This memo tracks a search: for Sc2AlGaO6 (P-6m2), what biaxial strain in the (11-20) plane brings the volume per atom to 10.666 Å³ within 0.020 Å³? Each run uses SevenNet-0 in SevenNet 0.13.0. We can run the calculations at -3.6, -2.4, -1.2 and 0 % and at no other settings.

The first run, at 0 %, gives 10.970 Å³. So far the result is too high. We know that stretching a crystal usually gives it more volume, so that points to −1.2 % as the next setting. It gives 10.836 Å³. The straight line through the two most recent runs hits the target around −2.7 %. At −2.4 %, the nearest available setting, we get 10.711 Å³. The step helped but did not reach the target, so the next run goes further, to −3.6 %. It comes out at 10.592 Å³. Bottom line: no available setting meets the tolerance. The results for neighbours −3.6 % and −2.4 % sit on either side of 10.666 Å³. The nearer one is −2.4 %, at 10.711 Å³, and a straight-line fit between the two reaches the target at about −2.9 %.